We ask at which strain along [0001] under uniaxial stress the maximum zone-centre phonon frequency without LO shift of Al4SbAs2P (R3m) reaches 429.5 cm⁻¹, within 0.4 cm⁻¹, and answer with r2SCAN calculations in VASP. Runs are available at -0.5, 0, +0.5 and +1 % and at no other setting.

The first run, at 0 %, gives 432.3 cm⁻¹. Too high so far. Lacking a direction from a single run, we calculate at −0.5 % and obtain 435.1 cm⁻¹.

The linear estimate from the last two runs points to about +0.50 %, so we run at +0.5 %, the closest available setting. It yields 429.3 cm⁻¹. This meets the target: at +0.5 %, the value is 429.3 cm⁻¹, after three runs in total.